**The pressure required for a target lattice parameter c of TiPbN2 (R-3m)**

The task is to find the pressure at which TiPbN2 (R-3m) has a lattice parameter c of 17.857 Å, within 0.010 Å, using PET-OMat-S in UPET 0.3.1. Calculations are available only at the following settings: 0, 2, 4, 6 and 8 GPa.

The run at 0 GPa comes first and gives 18.092 Å.

Because pressure usually shortens the lattice parameters and the value so far is too high, 2 GPa is the setting to try next. It gives 18.007 Å.

Drawing a straight line through the last two results puts the target near 5.5 GPa. At 6 GPa, the nearest setting, the value is 17.862 Å.

The result meets the target of 17.857 Å within the tolerance, so no further run is needed. The search took three runs.